### Band gap among crystals of space group P3m1

Out of 11 crystals of space group P3m1, we want the one with a band gap of 1.126 eV, within 0.100 eV. Calculations use revPBE in VASP and treat one candidate at a time. Each crystal structure was first relaxed with PBE, and the calculations started from these geometries.

The following table gives the known mean atomic mass of each candidate.

| candidate | mean atomic mass (u) |
|---|---|
| MoSiC2 | 37.0 |
| In2CS | 68.4 |
| Al3In2BN6 | 33.8 |
| Si5Sn3 | 62.1 |
| SiSn3O8 | 42.7 |
| Sc2CS | 33.5 |
| Si5C3 | 22.1 |
| SiGe3O8 | 31.2 |
| SiC3O8 | 16.0 |
| Ga2CS | 45.9 |
| Al3Ga2BN6 | 26.3 |

In earlier work on crystals of space group P3m1, crystals with a higher mean atomic mass mostly had a smaller band gap. We rely on this trend, within crystals of space group P3m1, to pick the next candidate.

1. The first candidate is SiC3O8, and its band gap comes out as 2.132 eV.
2. That is too high, so the next candidate has a higher mean atomic mass: SiGe3O8, with 31.2 u. It gives 2.942 eV.
3. Here the trend breaks down: SiGe3O8 ends up further from the target. We keep in mind that the mean atomic mass is only a rough guide and continue. We are above the target, so we look for a higher mean atomic mass. The choice falls on Si5Sn3, with 62.1 u, which gives 0.000 eV.
4. From the last two results, a linear estimate gives a mean atomic mass of about 50.3 u. Among the crystals not yet calculated, Ga2CS is closest with 45.9 u. Its result is 1.064 eV.

After four runs, Ga2CS gives 1.064 eV and meets the target, so we stop.